The search ran over 11 crystals with the antifluorite structure, looking for a Drude plasma energy of 7.4 eV within 0.1 eV. Candidates were calculated one after another with PBEsol in VASP. Earlier calculations had already given us the Fermi velocity of all the candidates. They are listed here.

```
candidate  mean Fermi velocity (×10⁵ m/s)
Rh2P                                  8.8
Ir2Sb                                 9.9
Li2Pb                                 6.7
In2Pb                                 7.6
In2Au                                11.4
Ni2P                                  4.6
Ga2Au                                11.3
Li2Sn                                 6.6
Co2P                                  5.0
Ir2P                                  9.8
Mg2Sb                                 7.7
```

The choice was guided by earlier results for crystals with the antifluorite structure, where those with a higher Fermi velocity mostly also had a higher Drude plasma energy.

1. The first candidate was In2Pb, and its Drude plasma energy came out as 4.8 eV.
2. Since the result was below the target, we moved to a higher Fermi velocity and took In2Au (11.4 ×10⁵ m/s), which gave 7.4 eV.

That matched the target of 7.4 eV, and the search ended after two runs.